Lattice parameter c of ZnHgSe2 (P3m1) as a function of pressure

The goal is a lattice parameter c of 35.1939 Å for ZnHgSe2 (P3m1), within 0.0100 Å. The setting varied is the pressure. Calculations use PBE in SIESTA 5.4.2. Runs are possible only at the following settings: 0, 0.5, 1 and 1.5 GPa.

A first calculation is made at 0 GPa. It returns 35.2943 Å.

The value so far is too high. Since pressure usually shortens the lattice parameters, the next setting is taken from the side this points to. That setting is 0.5 GPa. It gives 35.1924 Å.

This value lies within the tolerance. The search is complete after two runs.